This search goes through 12 crystals of three elements to find one with a density of 3.35 g/cm³, within 0.40 g/cm³. The density is calculated for one candidate at a time, using MACE-MPA-0 in MACE 0.3.16.

The mean atomic mass is already known for every candidate, as listed below.

```json
[
  {"candidate": "LuInAu2", "structure": "Heusler", "mean atomic mass (u)": 170.9},
  {"candidate": "AlCoF5", "structure": "Immm", "mean atomic mass (u)": 25.8},
  {"candidate": "Cd2SeS", "structure": "Pmmn", "mean atomic mass (u)": 84.0},
  {"candidate": "Mn2PdPt", "structure": "F-43m", "mean atomic mass (u)": 102.8},
  {"candidate": "CoIr2Si6", "structure": "P-3m1", "mean atomic mass (u)": 68.0},
  {"candidate": "Ta3WC4", "structure": "C2/c", "mean atomic mass (u)": 96.8},
  {"candidate": "Al3Ni2Ag3", "structure": "P4mm", "mean atomic mass (u)": 65.2},
  {"candidate": "Zr4Hf3Sn", "structure": "Pmm2", "mean atomic mass (u)": 127.4},
  {"candidate": "BiSbO4", "structure": "Cmmm", "mean atomic mass (u)": 65.8},
  {"candidate": "AgAu2Sn", "structure": "F-43m", "mean atomic mass (u)": 155.1},
  {"candidate": "TiVSi2", "structure": "Pmmm", "mean atomic mass (u)": 38.7},
  {"candidate": "TaNbC", "structure": "P-3m1", "mean atomic mass (u)": 95.3}
]
```

To choose among the candidates, we lean on earlier results for crystals of three elements. In those, a higher mean atomic mass mostly came with a higher density.

The first candidate is AgAu2Sn, and its density comes out as 13.11 g/cm³. Too high, so the next candidate should have a lower mean atomic mass. We take TiVSi2 (38.7 u) and get 4.73 g/cm³. That is too high, so we pick a crystal with a lower mean atomic mass next: AlCoF5, whose mean atomic mass is 25.8 u. It gives 3.58 g/cm³. This is close enough to the target of 3.35 g/cm³, so the search ends with this crystal after three runs.